The task is to find the share of Sc replaced by Ga that brings the lattice parameter a of Sc2O3 (R-3) to 5.03 Å, within 0.02 Å. Calculations with PBEsol in VASP 6.6.1 answer it. At present the workflow accepts just the settings 0, 25, 50, 75 and 100 %.

The first result is 5.14 Å, at 75 %. Too high so far. To learn which way to go, we add a run at 100 %, which gives 5.04 Å. This falls within the tolerance, which completes the search in two runs.